Which of 13 lutetium-doped crystals has a change in volume per atom of 1.6 %, within 0.1 %? We calculate the change in volume per atom candidate by candidate with PBEsol in VASP. We take the distance to the site's neighbours of each candidate from earlier calculations and collect it in the table below.

| candidate | crystal structure | defect | mean distance to neighbours (Å) |
|---|---|---|---|
| Al2O3 | R-3c | Lu-doped, cell of 40 atoms | 2.147 |
| TiN | rock salt | Lu-doped, cell of 32 atoms | 2.195 |
| CaMgZn4As4 | P2/m | Lu-doped, cell of 40 atoms | 2.872 |
| ScAl3O6 | R3 | Lu-doped, cell of 40 atoms | 2.200 |
| LaRh2B2C | I4/mmm | Lu-doped, cell of 30 atoms | 2.587 |
| YMg2B6 | Cmmm | Lu-doped, cell of 36 atoms | 2.566 |
| Zr3GeO8 | I-42m | Lu-doped, cell of 24 atoms | 2.162 |
| SrO | rock salt | Lu-doped, cell of 32 atoms | 2.323 |
| Nb | bcc | Lu-doped, cell of 32 atoms | 2.926 |
| Cu2ZnSnS4 | I-42m | Lu-doped, cell of 32 atoms | 2.518 |
| NaScO2 | I4_1/amd | Lu-doped, cell of 32 atoms | 2.236 |
| ScCd3 | P6_3/mmc | Lu-doped, cell of 24 atoms | 3.115 |
| CeMo2Si2C | Cmmm | Lu-doped, +1% biaxial strain in the (110) plane, cell of 24 atoms | 2.586 |

Among lutetium-doped crystals, a larger distance to the site's neighbours has mostly gone together with a smaller change in volume per atom in earlier results, and the search makes use of this.

1. We start with Lu-doped Cu2ZnSnS4. The calculation gives 0.6 %.
2. Since the result is too low, we go to a smaller distance to the site's neighbours: Lu-doped SrO, at 2.323 Å, gives -2.2 %.
3. The result for Lu-doped SrO moves away from the target, against the rule of thumb. The distance to the site's neighbours is not all that counts. We continue the search. To raise the result, we pick Lu-doped Al2O3, whose distance to the site's neighbours is smaller at 2.147 Å. The calculation gives 3.4 %.
4. The last two results define a line that meets the target at a distance to the site's neighbours of roughly 2.204 Å. We choose Lu-doped ScAl3O6, with 2.200 Å, and get 0.9 %.
5. Too low. Next comes Lu-doped Zr3GeO8, with a smaller distance to the site's neighbours of 2.162 Å. We obtain 1.6 %.

With its value inside the tolerance around the target of 1.6 %, this crystal completes the search after five runs.